Finding the shear strain between [010] and [001] at which Pt4RuMoSi6 (Pm) attains a chosen mean nearest-neighbour distance

At what shear strain between [010] and [001] does Pt4RuMoSi6 (Pm) reach a mean nearest-neighbour distance of 2.428 Å, within 0.001 Å? I addressed this with a series of AM05 calculations in SIESTA 5.4.2. Calculations can be carried out only at the following settings: 0, +1.12, +2.25 and +3.38 %.

My first run used 0 % and gave a value of 2.437 Å. Starting from an extreme setting gave a value that was too high. With every remaining setting on one side, +1.12 % was tried next, and the result was 2.432 Å. From a linear estimate through the last two points, the target should lie at roughly +2.0 %. I chose +2.25 % as the nearest available setting, which gave 2.428 Å. This lies within the tolerance around the target of 2.428 Å, so I ended the search after three runs.